At which pressure does GaTlBi2 (P4/mmm) have a density of 10.201 g/cm³? Tolerance 0.070 g/cm³. Runs use PET-MAD-S 1.6 in UPET 0.3.1. The available settings are 0, 1.5, 3 and 6 GPa. Nothing in between can be run.

Started at 0 GPa. Result: 9.758 g/cm³.

3 GPa is next, because pressure raises the density and the value so far is too low. It gives 10.514 g/cm³.

From a straight line through the last two results: about 1.8 GPa. Nearest setting, 1.5 GPa, gives 10.153 g/cm³.

That is within the tolerance. We stop here.